This search looks for the strain along [11-20] under uniaxial stress at which the band gap of Bi2Te2Se (R-3m) equals 0.87 eV, to within 0.02 eV. All runs are done with PBE0 in PySCF 2.15.1. The structures were relaxed with a different method, HSE06+D3, before these calculations. Runs can only be done at 0, +1.5, +3 and +4.5 %.

At 0 %, the first value is 1.18 eV. An end setting was tried first, and the value it gave lies above the target. The remaining candidates are therefore all on one side. +3 % is next and yields 0.98 eV.

A linear estimate from the last two runs points to about +4.7 %. The closest setting on offer is +4.5 %. It gives 0.87 eV. This is within the tolerance. The search is complete.